Searching crystals of two elements for a set electron–phonon coupling constant

Of 10 crystals of two elements, we looked for one with an electron–phonon coupling constant of 0.121 to within 0.030, calculating the electron–phonon coupling constant with PBEsol in ABINIT for one candidate at a time.

From earlier calculations, the candidates had the following values of Drude plasma energy:

```
candidate  structure  Drude plasma energy (eV)
ZrC        rock salt                      3.21
ZrN        rock salt                      8.92
TaV        CsCl type                      8.39
ScP        rock salt                      3.24
TaW        CsCl type                      8.21
TaC        rock salt                      8.30
TiN        rock salt                      7.92
TiRu       CsCl type                      5.01
ZrRu       CsCl type                      4.97
NbC        rock salt                      7.58
```

Among crystals of two elements, earlier results had shown that the electron–phonon coupling constant was mostly larger where the Drude plasma energy was higher. We used this to pick candidates.

We started with TaC, which gave 0.744. This was too high, so the next candidate had a lower Drude plasma energy: ZrRu, at 4.97 eV. It gave 0.173. To bring the value down, we picked ScP, with a lower Drude plasma energy of 3.24 eV, and obtained 0.118. After three runs, ScP gave 0.118 and met the target.